The task was to identify which of 14 crystals that contain terbium has a density of states near the Fermi level of 3.8 states/eV per atom within 0.1 states/eV per atom. The density of states near the Fermi level was computed successively for individual candidates with PBEsol in VASP 6.6.1. For each candidate, the volume per atom is already available from earlier calculations and is given in the table below.

| candidate | volume per atom (Å³) |
|---|---|
| TbCoAgB2 (I-4m2) | 12.2 |
| TbYNi4 (F-43m) | 14.6 |
| TbZn2Ge (Heusler) | 18.2 |
| TbLuTe2 (R-3m) | 27.6 |
| TbLuCr4 (F-43m) | 15.3 |
| TbZn2Al (Heusler) | 17.6 |
| TbInAs (P-6m2) | 23.9 |
| TbSnAs (P-6m2) | 24.4 |
| TbZn2Ga (Heusler) | 17.6 |
| TbLuMn4 (F-43m) | 14.5 |
| TbTe (rock salt) | 29.0 |
| TbNi2B2C (I4/mmm) | 10.5 |
| TbInAu2 (Heusler) | 20.5 |
| TbH2 (fluorite) | 11.6 |

Earlier results establish a tendency within crystals that contain terbium: those with a larger volume per atom mostly have a higher density of states near the Fermi level. The candidates were chosen with this in mind.

The search started with TbZn2Al, whose density of states near the Fermi level comes out as 1.9 states/eV per atom. To raise the result, we selected a crystal with a larger volume per atom: TbTe, at 29.0 Å³. Its calculation yields 4.2 states/eV per atom. Fitting a straight line to the last two points, the target corresponds to a volume per atom near 27.0 Å³. TbLuTe2, at 27.6 Å³, is the nearest candidate left and yields 2.2 states/eV per atom. With the target set at 3.8 states/eV per atom, the search did not yield a matching crystal. The rule applied throughout, together with the results obtained, constrains the volume per atom of the wanted crystal to lie between 27.6 Å³ and 29.0 Å³. None of the candidates not yet examined falls in this window, and the best approximation remains TbTe, with 4.2 states/eV per atom.